# Searching among films that contain strontium for a target surface energy

We have 10 films that contain strontium and want one with a surface energy of 0.59 J/m², give or take 0.03 J/m². The surface energy is calculated with SevenNet-l3i5, using SevenNet 0.13.0, for one crystal at a time. Before starting, it helps to look at what is already known. The mean nearest-neighbour distance of each candidate has been calculated before and is given below.

<table>
<tr><th>candidate</th><th>crystal structure</th><th>film</th><th>mean nearest-neighbour distance (Å)</th></tr>
<tr><td>SrSc2HfGe2(100)</td><td>I4mm</td><td>8.5 Å</td><td>2.828</td></tr>
<tr><td>Sr2HfRuO6(100)</td><td>I4/m</td><td>5.7 Å</td><td>2.046</td></tr>
<tr><td>SrCu2Ge2(100)</td><td>I4/mmm</td><td>8.4 Å</td><td>2.590</td></tr>
<tr><td>SrFe2As2(100)</td><td>I4/mmm</td><td>11.8 Å</td><td>2.483</td></tr>
<tr><td>BaSrHgAs2(11-20)</td><td>P3m1</td><td>6.9 Å</td><td>2.910</td></tr>
<tr><td>SrHfO3(001)</td><td>Pnma</td><td>5.7 Å</td><td>2.087</td></tr>
<tr><td>SrO(001)</td><td>rock salt</td><td>12.8 Å</td><td>2.549</td></tr>
<tr><td>SrMgF4(010)</td><td>Cmc2_1</td><td>22.1 Å</td><td>2.072</td></tr>
<tr><td>Sr2ZrTiO6(100)</td><td>I4/m</td><td>11.2 Å</td><td>2.065</td></tr>
<tr><td>Sr3Ca(111)</td><td>Cu3Au type</td><td>6.8 Å</td><td>4.080</td></tr>
</table>

We can use what is known about films that contain strontium. In earlier results, those with a larger mean nearest-neighbour distance mostly had a lower surface energy, and we choose the next candidate accordingly.

For SrHfO3(001), our first candidate, the calculation gives 1.07 J/m².

That is too high, so we turn to a crystal with a larger mean nearest-neighbour distance: SrSc2HfGe2(100), with 2.828 Å. It gives 0.70 J/m².

Fitting a straight line through the last two points, we aim for a mean nearest-neighbour distance of about 3.048 Å. That leads us to BaSrHgAs2(11-20) (2.910 Å), which gives 0.26 J/m².

After three runs, the search ends without a match. The results so far, together with the rule that guided the search, place the wanted crystal at a mean nearest-neighbour distance between 2.828 Å and 2.910 Å, but none of the untried candidates falls in that range. The closest result was that of SrSc2HfGe2(100), at 0.70 J/m².